Take ScAuSn (half-Heusler). We change its pressure until the lattice thermal conductivity at 300 K is 11.97 W/(m K), within 0.06 W/(m K). The calculations are PBEsol, done in VASP 6.6.1. The catch is that runs exist for 0, 0.5, 1 and 1.5 GPa and for nothing in between.

The first run is at 0 GPa. It gives 11.24 W/(m K).

At the extreme setting used first, the computed value is too low. The remaining settings lie on a single side, and 1 GPa is taken next. It gives 11.96 W/(m K). That result falls inside the tolerance. The search ends here, with two runs in total.